**Finding the strain along [0001] under uniaxial stress that gives ZnS (wurtzite) a target volume per atom**

For ZnS (wurtzite), we search for the strain along [0001] under uniaxial stress that gives a volume per atom of 19.98 Å³ within 0.02 Å³, using PBE in GPAW. For this question, the data set offers runs at -3, -2, -1 and 0 % and nowhere else.

At 0 %, the first calculation yields 20.15 Å³.

Because the value is too high and stretching a crystal usually gives it more volume, the search chooses -2 % next. That run returns 19.94 Å³.

Since the results at -2 % and 0 % bracket the target, we run at -1 %, which lies in between, and obtain 20.04 Å³.

Between -2 % and -1 % the result passes the target of 19.98 Å³, but both values stay outside the tolerance and no further setting is available. The best result is 19.94 Å³, at -2 %. A straight line through the two results reaches the target at about -1.6 %.